Searching crystals that contain yttrium for a target band gap

Which of these 8 crystals that contain yttrium has a band gap of 1.35 eV, within 0.09 eV? The band gap is calculated for one candidate at a time with r2SCAN+rVV10 in the unnamed code.

Earlier calculations give the formation energy for each candidate:

```
candidate,structure,formation energy (eV/atom)
YNiC2,Amm2,-0.50
Y2Bi2PCl,P3m1,-0.87
Y2Bi2Te3S3,Pm,-1.15
Y3BiSe2O4,Amm2,-2.85
YVO4,I4_1/a,-3.34
Y4NiPt3Sb4,P-43m,-1.26
YGa3GeTe7,P3m1,-0.45
YSc2In2N5,Imm2,-1.27
```

For crystals that contain yttrium, the formation energy and the band gap have mostly moved in opposite directions in earlier results. So we pick candidates with that in mind.

The first candidate is Y2Bi2PCl. Its band gap comes out at 0.00 eV. The value falls short, so we pick Y3BiSe2O4, with a lower formation energy of −2.85 eV/atom. Its result is 2.19 eV. That is too high, so next is a crystal with a higher formation energy. This is YSc2In2N5, at −1.27 eV/atom, and it gives 1.40 eV. This is the crystal we were looking for, so the search stops here.